Matching a wanted refractive index within a set of crystals of four elements

Which of 13 crystals of four elements has a refractive index of 2.07, within 0.03? We calculate the refractive index for one candidate at a time, with PBEsol in VASP 6.6.1.

Earlier calculations give the minimum direct gap of each candidate. The table below lists them.

```
candidate,minimum direct gap (eV)
KLaHf2O6 (Fm-3m),2.9
Cs2Pd2PtS4 (Fmmm),1.4
KLiNb2O6 (C2),3.7
Al4GaAs3P2 (I-4m2),1.4
YGa2InO6 (P-3m1),2.2
Ca2TiSnO6 (P4mm),2.6
MgTiB2O6 (R-3),3.0
HfTi2GeO8 (Pmm2),2.2
Sr2PtTeO6 (C2/m),2.1
RbHf2InO6 (P4/mmm),1.6
LiCNO (R3m),4.8
KSeCN (Pbcm),3.6
ScAl2BN4 (P-42m),2.6
```

For crystals of four elements, earlier results link minimum direct gap and refractive index. Where the minimum direct gap is larger, the refractive index is mostly lower. This helps us pick candidates.

1. Our first choice is Ca2TiSnO6. The calculated refractive index is 2.19.
2. The result is too high. A crystal with a larger minimum direct gap should help. We choose KLaHf2O6, at 2.9 eV, and get 2.22.
3. Against the rule of thumb, KLaHf2O6 takes us away from the target. The minimum direct gap is not the only factor. The search continues. Since the value is too high, we try MgTiB2O6, which has a larger minimum direct gap (3.0 eV). It gives 2.07.

This crystal meets the target of 2.07. The search ends after three runs.